Picking out a crystal of wanted maximum zone-centre phonon frequency without LO shift from crystals of space group R3m

The goal is a maximum zone-centre phonon frequency without LO shift of 373 cm⁻¹, within 10 cm⁻¹, among 12 crystals of space group R3m. Each candidate is calculated in turn, using SevenNet-l3i5 in SevenNet 0.13.0.

For each candidate, the mean nearest-neighbour distance from earlier calculations is as follows.

\begin{tabular}{lr}
\hline
candidate & mean nearest-neighbour distance (Å) \\
\hline
Co2Ni2Pt & 2.477 \\
Pb7SeS6 & 2.815 \\
Mg3Zn2Se2S3 & 2.428 \\
ZnSnN2 & 2.071 \\
Li4CuAgSb2 & 2.777 \\
Ti5AlSiC3 & 2.248 \\
Mg2Zn3TeSe4 & 2.538 \\
Nb2Co7WMo3 & 2.482 \\
MgOsP2 & 2.299 \\
Ga5AsP4 & 2.389 \\
GaAlAs2 & 2.486 \\
InBSb2 & 2.493 \\
\hline
\end{tabular}

Among crystals of space group R3m, a larger mean nearest-neighbour distance has mostly gone with a lower maximum zone-centre phonon frequency without LO shift in earlier results, and the search uses this as a guide.

1. First up is ZnSnN2: 609 cm⁻¹.
2. With the result too high, we turn to Mg3Zn2Se2S3, which has a larger mean nearest-neighbour distance (2.428 Å). Result: 370 cm⁻¹.

This crystal is the one sought, so the search ends after two runs.